# A numerical search through crystals that contain gold for a wanted Fermi velocity

Using VASP 6.6.1 with rVV10, I determine which of 8 crystals that contain gold has a Fermi velocity of 2.90 ×10⁵ m/s, to within 0.30 ×10⁵ m/s, by calculating one candidate after another.

Known values of the volume per atom, from earlier calculations, for each candidate:

\begin{tabular}{lrr}
\hline
candidate & structure & volume per atom (Å³) \\
\hline
CoCu2Au & F-43m & 13.754 \\
InAuO2 & P4/mmm & 15.510 \\
Cu2AuSn & F-43m & 17.171 \\
Cu2AuPt & F-43m & 15.243 \\
ScAuO2 & P4/mmm & 14.811 \\
InCu2Au & F-43m & 16.579 \\
TiCu2Au & F-43m & 14.976 \\
AlAuO2 & P4/mmm & 13.207 \\
\hline
\end{tabular}

For crystals that contain gold, earlier results show the volume per atom and the Fermi velocity mostly rising together: a larger volume per atom, a higher Fermi velocity. I choose the candidates with this in mind.

I start with Cu2AuSn. Its Fermi velocity comes out as 10.05 ×10⁵ m/s.

Since the result exceeds the target, I choose TiCu2Au, with a smaller volume per atom of 14.976 Å³. It yields 3.08 ×10⁵ m/s.

With this crystal the target is met, and I end the search after two runs.